**Adjusting share of S replaced by Se to reach a target mean nearest-neighbour distance for GaS (single layer)**

This section describes a search for the share of S replaced by Se at which the calculated mean nearest-neighbour distance of GaS (single layer) equals 2.457 Å within 0.005 Å. All runs used PBEsol as implemented in GPAW 26.7.0. Runs are available at 0, 12.5, 62.5, 75 and 100 % and at no other settings.

The initial setting of 62.5 % results in 2.394 Å. As the result lies below the target and one point alone does not show which way to proceed, we tried 0 % next, obtaining 2.346 Å. This moves away from the target. Going in the opposite direction to 75 % yields 2.408 Å. The change is in the correct direction but too small. A run at 100 %, further along, gives 2.455 Å. With the target of 2.457 Å now matched within the tolerance, the search ends after four runs.